Screening of crystals that contain nitrogen by band gap

Among 11 crystals that contain nitrogen, a crystal with a band gap of 2.04 eV, to within 0.10 eV, was sought. Candidates were calculated one after another with PBE0@PBE, using GPAW. These calculations were performed on structures relaxed in advance with PBE. The following table gives the mean atomic mass of each candidate, which was known before the search began.

<table>
<tr><th>candidate</th><th>structure</th><th>mean atomic mass (u)</th></tr>
<tr><td>CaMg2N2</td><td>P-3m1</td><td>23.34</td></tr>
<tr><td>Al4GaBN6</td><td>Cm</td><td>22.71</td></tr>
<tr><td>Zr3N4</td><td>I-43d</td><td>47.10</td></tr>
<tr><td>Sr2InSbN4</td><td>C2/m</td><td>58.48</td></tr>
<tr><td>AlN</td><td>zinc blende</td><td>20.49</td></tr>
<tr><td>GaN</td><td>wurtzite</td><td>41.87</td></tr>
<tr><td>Al3InN4</td><td>Cm</td><td>31.47</td></tr>
<tr><td>Y2InN3</td><td>Immm</td><td>55.78</td></tr>
<tr><td>Si2GeSn2CN8</td><td>Pm</td><td>35.02</td></tr>
<tr><td>AlIn2N3</td><td>P-3m1</td><td>49.77</td></tr>
<tr><td>Si3N4</td><td>I-43d</td><td>20.04</td></tr>
</table>

Earlier work on crystals that contain nitrogen had shown a general tendency for a higher mean atomic mass to accompany a smaller band gap, and the search followed this tendency. The search began with Al4GaBN6, which gave a band gap of 5.74 eV. As the value exceeded the target, the next candidate was Sr2InSbN4, whose mean atomic mass was higher at 58.48 u. The result was 1.98 eV. With this result the search was complete, as the crystal met the target.